At which pressure does the mean nearest-neighbour distance of In4Se3S (R3m) reach 2.59 Å, within 0.01 Å? Calculations with PBE+D3(BJ) in VASP answer this. For this question the available settings are 0, 1, 2 and 4 GPa, and the answer must be drawn from among them.

The search starts at 1 GPa, where the calculation gives 2.62 Å. It helps here to recall that pressure usually brings the atoms closer together. The value obtained so far is too high, so the next run uses 2 GPa, on the side this indicates, and yields 2.61 Å. By a linear estimate from the two latest runs the target lies at about 4.0 GPa, so the next run is made at 4 GPa, the nearest setting available. It gives 2.59 Å. That is within the tolerance, and the search stops here.